The question is which of 9 crystals that contain gallium comes within 0.1 eV of a minimum direct gap of 1.4 eV. Calculations with LDA in ABINIT check one candidate at a time.

The mean atomic mass of each candidate, known beforehand, appears below.

| candidate | structure | mean atomic mass (u) |
|---|---|---|
| GaInAsP | P3m1 | 72.6 |
| AlGa2In3N6 | P31m | 49.6 |
| AlGa5AsP5 | Cm | 50.4 |
| GaAlN2 | P3m1 | 31.2 |
| Sc2AlGaO6 | P-6m2 | 28.3 |
| AlGa2P3 | P3m1 | 43.2 |
| AlGaB2N4 | P3m1 | 21.8 |
| GaInP2 | P3m1 | 61.6 |
| Ga5InN6 | P3m1 | 45.6 |

In crystals that contain gallium, a higher mean atomic mass usually comes with a smaller minimum direct gap, according to earlier results. The search relies on this.

The first calculation treats GaAlN2 and yields 3.1 eV.

Since the value is too high, we choose AlGa5AsP5, whose mean atomic mass is higher at 50.4 u. Its result is 0.9 eV.

A linear estimate points to a mean atomic mass of roughly 46.0 u. The closest remaining candidate is Ga5InN6, with 45.6 u. It yields 1.0 eV.

Since the value is too low, we choose AlGa2P3, whose mean atomic mass is lower at 43.2 u. Its result is 1.9 eV.

After four runs, no candidate remains in the expected range. Judging by the results and the rule behind the search, the wanted crystal should have a mean atomic mass between 43.2 u and 45.6 u. No untried crystal lies there. The closest result comes from Ga5InN6, with 1.0 eV.